The task is to locate the share of Na replaced by Li at which NaCl (rock salt) reaches a volume per atom of 21.15 Å³, with a tolerance of 0.30 Å³. Calculations were done with PET-OMat-S in UPET 0.3.1. Runs are available only at 0, 25, 50, 75 and 100 %.

At 100 %, the starting point, the result is 17.00 Å³. Too low at the extreme setting means every candidate left lies on one side of it. The next run uses 75 % and returns 18.80 Å³. From the last two points, a linear estimate places the target at about 42 %. The run at 50 %, the closest setting, returns 20.40 Å³. Right direction, but short of the target. Going on to 25 % gives 21.83 Å³. For the neighbouring settings 25 % and 50 %, the results sit on either side of 21.15 Å³, but neither lies within tolerance. The search closes here without a match. Nearest is 25 % at 21.83 Å³, and linear interpolation suggests about 37 %.

The table below gives every run from this memo, in order of execution.

```
share replaced (%),volume per atom (Å³)
100,17.00
75,18.80
50,20.40
25,21.83
```